# Pressure required for a target volume per atom in Mg2SeS (P3m1)

At which pressure does Mg2SeS (P3m1) have a volume per atom of 22.975 Å³, within 0.100 Å³? This is determined with PBE calculations in VASP. Only the following settings are available for runs: 0, 2, 4 and 6 GPa.

Run 1 is at 0 GPa: 24.903 Å³. Pressure lowers the volume per atom. As the value is too high, 4 GPa is the next setting to try. It gives 23.228 Å³.

Not far enough yet. A run further on, at 6 GPa, gives 22.563 Å³. Look at 4 GPa and 6 GPa. No other setting lies between them. The target of 22.975 Å³ falls between their results. But both results miss the tolerance. So the search ends with 4 GPa as the closest, at 23.228 Å³. Drawing a straight line between the two results gives about 4.8 GPa.